Among 11 crystals that contain germanium, a crystal with a density of 11.6 g/cm³, within 0.1 g/cm³, is sought. Calculations with LDA in VASP 6.6.1 are carried out for one candidate after another.

The following table gives the known mean atomic mass of each candidate.

```
candidate,mean atomic mass (u)
GeCl2 (CdI2 type),47.8
CdCu2GeSe4 (I-42m),78.5
Zn2GeS3 (P3m1),49.9
MgNiGe (Pnma),51.9
TaGe2 (P6_222),108.7
GeS2 (fluorite),45.6
GeF2 (CdI2 type),36.9
Si3Ge5 (Cmm2),55.9
RbGe (CsCl type),79.0
GeBr2 (CdI2 type),77.5
SiGe3 (P-4m2),61.5
```

In the earlier results for crystals that contain germanium, the density was mostly higher for crystals whose mean atomic mass is higher. This trend guided the order in which candidates were examined. For the first candidate, RbGe, a value of 4.2 g/cm³ is found. With the result too low, TaGe2 is taken next, as its mean atomic mass of 108.7 u is higher. It gives 11.6 g/cm³. The target 11.6 g/cm³ is thereby met, so this crystal was taken as the one looked for.